## Which of the crystals that contain nitrogen has the minimum direct gap we want?

The search here runs through 11 crystals that contain nitrogen, looking for a minimum direct gap of 3.88 eV within 0.10 eV. Each candidate is calculated in turn with HSEsol, using VASP. These values rest on structures that had already been relaxed with a different method, PBE.

For every candidate, the mean atomic mass is known in advance, as follows.

| candidate | mean atomic mass (u) |
|---|---|
| ScAlGa2N4 (Pm) | 33 |
| ScInN2 (P4/mmm) | 47 |
| GaInBN3 (P3m1) | 40 |
| SiSnN2O (Cc) | 38 |
| Sc3InN4 (P4/mmm) | 38 |
| ZnGeN2 (R3m) | 42 |
| Mg4ZrN4 (P-43m) | 27 |
| AlGa5N6 (R3) | 38 |
| Mg4TiN4 (P-43m) | 22 |
| Mg4HfN4 (P-43m) | 37 |
| ScInN2 (P3m1) | 47 |

For crystals that contain nitrogen, earlier calculations suggest that the minimum direct gap is mostly smaller when the mean atomic mass is higher. The choice of candidates follows that trend.

1. The search starts with Mg4HfN4, which gives 3.77 eV.
2. To bring the value up, a crystal with a lower mean atomic mass is chosen: ScAlGa2N4, at 33 u. It gives 3.76 eV.
3. The result for ScAlGa2N4 moved away from the target, against the rule of thumb, so mean atomic mass is not all that counts. The search goes on. To bring the value up, a crystal with a lower mean atomic mass is chosen: Mg4ZrN4, at 27 u. It gives 3.88 eV.

This crystal fits, and the search ends here.